Among 12 crystals that contain cadmium, a band gap of 1.007 eV, within 0.100 eV, is sought. Each candidate is calculated in turn with rSCAN in GPAW 26.7.0. All calculations used structures relaxed earlier with r2SCAN.

The candidates and their known mean atomic mass are as follows.

\begin{tabular}{lrr}
\hline
candidate & structure & mean atomic mass (u) \\
\hline
CdO & CsCl type & 64.2 \\
Cd4Se3S & P-43m & 89.8 \\
Zn2CdS3 & Cmc2\_1 & 56.6 \\
Cd2TeSe & P3m1 & 107.8 \\
CdCu2SnSe4 & I-42m & 84.3 \\
MnCdSe2 & Cm & 81.3 \\
CdPbS2 & P3m1 & 95.9 \\
K2CdCl4 & I4/mmm & 47.5 \\
Cd2TeSe & R3m & 107.8 \\
CsCdBr3 & cubic perovskite & 97.0 \\
Mg2ZnCdS4 & Cm & 44.3 \\
Cd6Te5Se & P2/m & 116.0 \\
\hline
\end{tabular}

For crystals that contain cadmium, earlier results link a higher mean atomic mass to a smaller band gap in most cases. The choice follows this rule.

The search starts with MnCdSe2, which gives 1.377 eV. This is too high, so the next candidate has a higher mean atomic mass: Cd4Se3S, with 89.8 u. It gives 1.068 eV. This is within the tolerance, and the search stops at this crystal after two runs.